Using UPET 0.3.1 and PET-MAD-S 1.6, we sought the share of Al replaced by In at which the longitudinal speed of sound of AlF3 (ReO3 type) comes to 6.70 km/s, with a tolerance of 0.10 km/s. The possible settings are 0, 33.3, 66.7 and 100 %, and no others.

The first run, at 0 %, gives 8.80 km/s.

Since the first run was already at an end of the range and came out too high, all remaining settings lie on one side. 33.3 % is next and gives 7.48 km/s.

From a straight line through the last two runs, the estimate is 53 %. The run at 66.7 %, nearest to it, gives 6.64 km/s.

At 66.7 %, 6.64 km/s meets the target of 6.70 km/s, after three runs.